**Screening films that contain bromine by band gap**

A band gap of 0.8 eV, within 0.1 eV, is sought among 12 films that contain bromine. The band gap of each candidate is obtained separately from a PBE calculation in GPAW.

Values of the mean nearest-neighbour distance from earlier calculations are available for all candidates and are shown below.

| candidate | crystal structure | film | mean nearest-neighbour distance (Å) |
|---|---|---|---|
| RbAuBr3(010) | C2/m | 7.5 Å | 2.6784 |
| SrBr2(100) | Pnma | 5.8 Å | 3.0775 |
| Li5I3Br2(110) | – | 11 Å, Br at the surface | 2.7468 |
| Si4Br(111) | – | 13 Å, H-capped, Br at the surface | 2.3123 |
| GaCuAsBr(11-20) | R3m | 6.1 Å | 2.4021 |
| K2IBr(110) | P4/mmm | 5.9 Å | 3.4343 |
| Cs2CaZnBr6(110) | Fm-3m | 15.7 Å | 2.8392 |
| CsPbBr3(010) | Pnma | 4.7 Å | 2.9637 |
| LiAg3Br4(010) | C2/m | 8.2 Å | 2.6024 |
| PbSbBrO2(100) | I4mm | 5.9 Å | 2.3587 |
| CsLiBr2(100) | P4/nmm | 10.5 Å | 2.7957 |
| Ti2PBr(11-20) | P-6m2 | 6.7 Å | 2.4680 |

For films that contain bromine, earlier calculations indicate that where the mean nearest-neighbour distance is larger, the band gap is mostly larger as well. This trend steers the search. The calculation for K2IBr(110), the first candidate, yields a band gap of 3.4 eV. That is too high, so a crystal with a smaller mean nearest-neighbour distance is chosen next: CsLiBr2(100), whose mean nearest-neighbour distance is 2.7957 Å. It gives 4.2 eV. With CsLiBr2(100) the value went the wrong way, despite what the mean nearest-neighbour distance suggested, so more than the mean nearest-neighbour distance is at work here. Further candidates follow. As the result is too high, the search moves to a smaller mean nearest-neighbour distance and takes Si4Br(111) (2.3123 Å), which comes out at 0.8 eV. This meets the target of 0.8 eV within the tolerance, so this crystal is the match, after three runs.